We screen 14 films that contain potassium for an ionisation energy of 7.719 eV, with a tolerance of 0.200 eV. Each calculation uses PBE0@PBE in GPAW and treats a single candidate. We used structures relaxed previously with PBEsol. Known values of the band gap, from earlier calculations, are listed for each candidate in the table.

| candidate | crystal structure | film | band gap (eV) |
|---|---|---|---|
| KMgSb(10-10) | P6_3mc | 4.2 Å | 2.150 |
| KCl(001) | rock salt | 18.7 Å | 7.061 |
| CsRb2K3Br6(11-20) | – | 7 Å, Rb at the surface | 5.736 |
| K2S3(100) | Cmc2_1 | 10.7 Å | 3.244 |
| K2SiF6(110) | Fm-3m | 11.5 Å | 9.758 |
| KAgSiO3(001) | C2/c | 10.0 Å | 4.296 |
| K2Sn2SbAs(10-10) | – | 7 Å, Sb at the surface | 1.397 |
| RbKCl2(11-20) | R-3m | 9.0 Å | 6.346 |
| K4ZnAs2(11-20) | R-3m | 8.5 Å | 1.480 |
| Rb2K3Cl5(010) | C2/m | 5.3 Å | 6.198 |
| K2PtCl6(110) | Fm-3m | 6.9 Å | 4.272 |
| CsK3Na2Br6(11-20) | – | 7 Å, Na at the surface | 5.718 |
| K2SBr2O5(11-20) | – | 12 Å, S at the surface | 5.148 |
| K2PtH4(100) | I4/mmm | 8.5 Å | 4.661 |

In earlier results for films that contain potassium, a larger band gap usually accompanies a higher ionisation energy. Candidates are chosen with this in mind. We start with RbKCl2(11-20), which gives 7.193 eV. Since the value is below the target, we try KCl(001), with a larger band gap of 7.061 eV. This gives 7.666 eV. The search is complete after two runs, as this crystal meets the target within the tolerance.